### Searching among crystals that contain tungsten for a given formation energy

Calculations with PBEsol, carried out in VASP for one candidate after another, are used to find which of 13 crystals that contain tungsten has a formation energy of -0.1609 eV/atom within 0.0400 eV/atom. As a starting point, the mean nearest-neighbour distance of each candidate is taken from earlier calculations and shown in the table.

| candidate | structure | mean nearest-neighbour distance (Å) |
|---|---|---|
| HfWS4 | Cmmm | 2.4003 |
| Nb3W5 | R32 | 2.6207 |
| NbAlWC | P-6m2 | 2.2987 |
| W2MoN3 | R32 | 2.1731 |
| Nb3WC2 | Cm | 2.1460 |
| Fe3Co2Ni2W | Cmm2 | 2.4535 |
| Ta3W | P4/mmm | 2.7952 |
| Ti2VW2N5 | I4mm | 2.0747 |
| HfTaWN3 | Imm2 | 2.1553 |
| WMo3N2 | Imm2 | 2.0977 |
| V3WC4 | P-3m1 | 2.1097 |
| Co3W3SiGe2 | P-62m | 2.3847 |
| Ta2NbWGe8 | Pmmm | 2.7306 |

Within crystals that contain tungsten, earlier results show the formation energy mostly rising as the mean nearest-neighbour distance does, so that a larger mean nearest-neighbour distance points to a higher formation energy. This guides the selection.

For WMo3N2, the first candidate, the calculation gives -0.3951 eV/atom. Below the target as it is, this result calls for a crystal with a larger mean nearest-neighbour distance. The choice falls on NbAlWC, with 2.2987 Å, which gives -0.3268 eV/atom. A linear estimate from the two latest results places the target near a mean nearest-neighbour distance of 2.7869 Å. Among the remaining candidates, Ta3W (2.7952 Å) is closest, and its result is -0.0351 eV/atom. Fitting a straight line to the last two results gives about 2.5811 Å as the mean nearest-neighbour distance for the target. With 2.6207 Å, Nb3W5 is the nearest candidate left, and it comes out at 0.0757 eV/atom. With Nb3W5, the result departs from the target rather than approaching it. This shows that the mean nearest-neighbour distance is not all that matters, and the search continues. With the last value too high, Fe3Co2Ni2W is taken next, as its mean nearest-neighbour distance (2.4535 Å) is smaller. The calculation yields 0.0039 eV/atom. Above the target as it is, this result calls for a crystal with a smaller mean nearest-neighbour distance. The choice falls on Co3W3SiGe2, with 2.3847 Å, which gives -0.1215 eV/atom. With this result inside the tolerance, the search among the crystals stops here.